Sequential PBE calculations in CP2K are used to identify, among 11 films that contain phosphorus, a crystal with an electron affinity of 4.05 eV within 0.03 eV. All structures had been relaxed with PBEsol prior to these calculations.

The band gap of the candidates, known from previous calculations, is listed below.

```
candidate,crystal structure,film,band gap (eV)
Na3PTeS3(001),–,"14 Å, Te at the surface",1.7
GaIn2P3(100),Imm2,6.1 Å,0.6
GaInP2(110),I-42d,8.0 Å,1.3
AlBP2(11-20),P3m1,3.5 Å,1.2
Al4GaSb2P3(11-20),R3m,8.1 Å,0.9
Al5Sb2P3(100),I-4m2,8.1 Å,0.6
Al2GaAsP2(010),Imm2,17.6 Å,1.0
InP(110),zinc blende,22.9 Å,1.0
In6AsP5(010),Cm,18.8 Å,0.9
Al2GaInP4(11-20),R3m,3.9 Å,2.1
AlGaInP3(110),C222_1,15.9 Å,0.7
```

Earlier results for films that contain phosphorus show that a larger band gap mostly accompanies a smaller electron affinity. This trend guides the choice of candidates.

Initial candidate: Al2GaInP4(11-20), with 3.88 eV. The result is too low. Next is a crystal with a smaller band gap: Na3PTeS3(001), with 1.7 eV. It gives 3.86 eV. Na3PTeS3(001) departs from the assumed trend, so factors other than band gap also contribute. The search continues. To bring the value up toward the target, we take GaInP2(110), with a smaller band gap of 1.3 eV. Its result is 4.03 eV. With this result, the crystal matching the target of 4.05 eV is found.